Calculations with PBE0@PBE in GPAW 26.7.0 are used to find the biaxial strain in the (0001) plane at which HgSe (P3_221) has a band gap of 1.614 eV, within 0.004 eV. These calculations start from structures relaxed with another method, PBE+D3(BJ). Only the settings -1, -0.5, 0, +0.5 and +1 % are supported for runs.

The initial run is made at 0 % and gives 1.634 eV. With one result too high and no direction known, the next run goes to -0.5 %. It gives 1.612 eV. The target of 1.614 eV is met within the tolerance after two runs.